Among 13 crystals of space group P3m1, I look for one with a transverse speed of sound of 1.860 km/s, within 0.050 km/s, calculating one candidate at a time with Stillinger-Weber in LAMMPS.

Earlier calculations give the mean nearest-neighbour distance for each candidate, listed below.

| candidate | mean nearest-neighbour distance (Å) |
|---|---|
| Zn6TeS5 | 2.37 |
| Zn5HgTe3S3 | 2.48 |
| Hg6TeS5 | 2.55 |
| Cd6TeS5 | 2.54 |
| Cd2Hg2SeS3 | 2.54 |
| Zn4Te2SeS | 2.47 |
| ZnCd2Hg3Te6 | 2.75 |
| ZnHg2Te2S | 2.57 |
| Cd4Hg2Te3Se3 | 2.67 |
| Zn2Cd4TeS5 | 2.46 |
| Cd3Hg3TeS5 | 2.55 |
| Cd2Hg2Te3Se | 2.74 |
| Zn2HgTe2S | 2.56 |

Among crystals of space group P3m1, a larger mean nearest-neighbour distance mostly goes with a lower transverse speed of sound, according to earlier results. That guides which candidate I try. My first calculation is for ZnCd2Hg3Te6 and gives 1.555 km/s. That is too low, so I take a crystal with a smaller mean nearest-neighbour distance next: Cd4Hg2Te3Se3, whose mean nearest-neighbour distance is 2.67 Å. It gives 1.794 km/s. Too low, so I move to a smaller mean nearest-neighbour distance. ZnHg2Te2S has 2.57 Å and comes out at 1.558 km/s. ZnHg2Te2S breaks the rule of thumb and lands further from the target. The mean nearest-neighbour distance is only part of it. Since the result lies below the target, I pick Zn5HgTe3S3, whose mean nearest-neighbour distance is smaller at 2.48 Å. It gives 2.408 km/s. The value is too high. Next is Zn2HgTe2S, with a larger mean nearest-neighbour distance of 2.56 Å, and it gives 1.878 km/s. That is within the tolerance, so this is the crystal the search was for.